The aim here is to find the biaxial strain in the (11-20) plane at which the strain normal to the plane of In5SbP4 (R3m) reaches 0.915 %, within 0.200 %. Calculations with PBEsol in VASP provide the answer. Runs are available at -2, -1, +1 and +2 % and at no other settings.

The first run, at +2 %, gives −1.447 %. It is known that a crystal that is stretched in a plane usually gets thinner across it. Since the value found so far is too low, the search shifts accordingly to +1 %, where the result is −0.817 %. On a linear estimate, the target lies at about −1.7 %. The nearest setting that can be used is −2 %, and it gives 1.664 %. A straight line through the last two runs reaches the target at about −1.1 %. The nearest available setting is −1 %, which gives 0.860 %. That is within the tolerance, so the search ends there, after four runs.